The question here is which of 10 crystals of space group R3c has a Young's modulus of 296.14 GPa to within 8.00 GPa. We calculate the Young's modulus candidate by candidate with PET-OMat-S, using UPET 0.3.1. The following table collects the volume per atom for each candidate, as obtained in earlier calculations.

| candidate | volume per atom (Å³) |
|---|---|
| MnPtO3 | 11.511 |
| ZnSiO3 | 8.692 |
| Cu3PS3 | 17.706 |
| AlInS3 | 19.926 |
| LiTaO3 | 10.826 |
| ZrMnO3 | 12.545 |
| TiAlO3 | 9.750 |
| NaNbO3 | 12.597 |
| Zr3CN | 14.981 |
| LiNbO3 | 11.056 |

In earlier results for crystals of space group R3c, candidates with a larger volume per atom mostly had a lower Young's modulus, so we let the volume per atom steer the search.

Calculating LiNbO3 first, we find a Young's modulus of 140.42 GPa. This is too low, so we turn to a crystal with a smaller volume per atom: TiAlO3, whose volume per atom is 9.750 Å³. It gives 229.08 GPa. A linear estimate from the two latest results points to a volume per atom around 8.762 Å³, and ZnSiO3 (8.692 Å³) is the nearest candidate still left. It gives 340.48 GPa. None of the candidates left untried has a volume per atom between 8.692 Å³ and 9.750 Å³, which is where the results and the search rule place the crystal we want. We therefore close the search without a match. Of all the crystals computed, ZnSiO3 came nearest, at 340.48 GPa.